The question is at which share of Cu replaced by Ag the lattice parameter a of CuGePS (R3m) reaches 3.7901 Å, within 0.0040 Å. I approached it with PET-MAD-S 1.6 calculations in UPET 0.3.1. It should be said that the calculations are restricted to 0, 25, 50, 75 and 100 %.

At 0 %, the calculation gives 3.7514 Å. An extreme setting was used first, and the value it produced is too low. The remaining options are all on one side, so the next run is at 25 %, with the result 3.7915 Å. At 25 %, the result of 3.7915 Å meets the target of 3.7901 Å. This took two runs.